Finding the strain along [0001] under uniaxial stress that gives Mo6SnS8 (R-3) the wanted uniaxial stress

At which strain along [0001] under uniaxial stress does the uniaxial stress of Mo6SnS8 (R-3) reach -1.53 GPa, within 0.30 GPa? We answered this with calculations using PBEsol in GPAW. Calculations are available only at -1.6, -0.8, +0.8 and +1.6 %, so the answer is limited to these settings.

At +0.8 %, the starting point, the result is 1.40 GPa. So far the result is too high. Because more stretching needs more tensile stress, the search continued with -0.8 % and obtained -1.47 GPa. The target is reached at -0.8 %, with a value of -1.47 GPa, after two runs.